# Selecting from sheets that contain selenium a crystal with a chosen electron affinity

Here the search runs over 10 sheets that contain selenium. The aim is an electron affinity of 5.06 eV, within 0.07 eV, and each candidate is calculated separately with optB88-vdW in VASP 6.6.1. A word on the structures: they were relaxed with PBE+D3(BJ) before the calculations reported here.

For each candidate, the band gap is already known from previous calculations, and the table below gathers them.

```
candidate          form  band gap (eV)
PtSnSe4        2 layers          0.534
WSeS           2 layers          1.061
HfSn2Se6       2 layers          0.248
SnSeS          5 layers          0.702
Bi2Se3         3 layers          0.387
PtSe2          2 layers          0.193
InSe           3 layers          0.733
MoSeS          2 layers          0.891
ZrHf2Se6       4 layers          0.304
InBiSe3    single layer          0.623
```

Within sheets that contain selenium, earlier results show a larger band gap mostly paired with a smaller electron affinity, and this is what guides the choice here.

1. The first candidate is ZrHf2Se6, whose electron affinity comes out as 5.40 eV.
2. Too high. Following the rule of thumb, we choose Bi2Se3, whose band gap of 0.387 eV is larger, and find 5.35 eV.
3. Joining the last two results by a straight line, we expect the target at a band gap of about 0.868 eV. Among those left, MoSeS (0.891 eV) is nearest and gives 3.96 eV.
4. By a linear estimate the target should lie at a band gap of about 0.492 eV. No remaining candidate is closer than PtSnSe4, at 0.534 eV, and its result is 5.06 eV.

The result meets the target of 5.06 eV within the tolerance, and this crystal is the one sought.